This study searches 11 crystals that contain magnesium for a formation energy of -0.476 eV/atom within 0.080 eV/atom. Each candidate is evaluated in turn with PBEsol as implemented in VASP. Each candidate is listed below together with its mean atomic mass, which is known beforehand.

```
candidate,structure,mean atomic mass (u)
Mg2Mn3AlTe8,R-3m,90
MgAg2SnTe4,Aem2,109
MgGePb2N4,Ama2,71
Mg3NiSi2O8,Pmc2_1,23
SrMgGe,half-Heusler,62
MgAlNO,Pmc2_1,20
MgZn2Cd3Te6,P3m1,105
Mg3Ru2,P4_132,55
MgZn2Cu,Heusler,55
Mg2ZnN2,P-3m1,28
MgZnCu2O4,P3m1,35
```

Among crystals that contain magnesium, previous calculations show that a higher mean atomic mass generally accompanies a higher formation energy. The selection is informed by this correlation.

We begin with Mg3NiSi2O8, for which the formation energy is -2.577 eV/atom.

As this falls short of the target, a crystal with a higher mean atomic mass is chosen next: MgZn2Cd3Te6, with 105 u, which gives -0.436 eV/atom.

As this matches the target within the tolerance, the crystal sought has been found and the search terminates.